Among 12 crystals with the Heusler structure, we seek one with an elastic constant C11 of 269.6 GPa within 10.0 GPa. The elastic constant C11 is calculated for one candidate at a time with PBEsol in VASP 6.6.1.

The following table gives the volume per atom of the candidates, taken from previous calculations.

```
candidate  volume per atom (Å³)
AlGaCo2                   11.34
TiZnNi2                   12.14
LiCdAg2                   16.91
YAlAg2                    19.11
Ca2HgSb                   26.93
ZrZnIr2                   15.41
Al2CoRu                   12.28
TaRuGe2                   15.01
NiRuGe2                   13.24
TiInAu2                   17.64
Li2TiAl                   14.47
Ta2CoMo                   15.18
```

Among crystals with the Heusler structure, previous calculations indicate that a larger volume per atom generally accompanies a lower elastic constant C11, and the selection is made accordingly.

1. We begin with NiRuGe2, for which the elastic constant C11 comes out as 185.7 GPa.
2. The result being too low, the search proceeds to AlGaCo2, whose volume per atom of 11.34 Å³ is smaller. It returns 272.1 GPa.

This crystal is therefore the one sought, and the search ends after two runs.